### Crystals that contain hafnium screened for a prescribed maximum zone-centre phonon frequency without LO shift

The aim is to identify which of 14 crystals that contain hafnium has a maximum zone-centre phonon frequency without LO shift of 810.42 cm⁻¹ within 30.00 cm⁻¹. Candidates are calculated one after another with r2SCAN+D3(BJ) in the unnamed code. The following table lists the volume per atom of every candidate, as known from earlier calculations.

| candidate | volume per atom (Å³) |
|---|---|
| HfSnSe2S2 (P3m1) | 24.209 |
| HfGeO4 (Cmmm) | 10.886 |
| HfSiSe4 (I4_1/amd) | 24.195 |
| MgHfO3 (R-3) | 11.350 |
| Zr3HfO8 (P-42m) | 11.140 |
| HfTiS6 (Pm) | 19.437 |
| Zr3HfS8 (P-4m2) | 20.405 |
| ZrHf3S8 (P-3m1) | 22.449 |
| HfSiO4 (I4_1/amd) | 10.712 |
| HfZnO3 (R-3) | 11.427 |
| HfO2 (CdI2 type) | 13.895 |
| HfS2 (CdI2 type) | 22.352 |
| HfZnF6 (R-3) | 13.750 |
| HfTiO6 (Pm) | 10.731 |

In earlier results for crystals that contain hafnium, the maximum zone-centre phonon frequency without LO shift is mostly lower when the volume per atom is larger. The selection of candidates is based on this.

The calculation of HfO2 is carried out first and gives 568.34 cm⁻¹. The last result falls short of the target. A candidate with a smaller volume per atom is therefore calculated: HfTiO6 (10.731 Å³), which yields 997.58 cm⁻¹. From the last two results, a linear estimate points to a volume per atom of roughly 12.111 Å³. Among those left, HfZnO3 is closest with 11.427 Å³. It returns 676.87 cm⁻¹. A smaller volume per atom is sought in the next candidate because the last result lies below the target. This leads to HfGeO4, with 10.886 Å³, which gives 827.88 cm⁻¹. The target is thereby met within the tolerance, and this crystal is taken as the one looked for.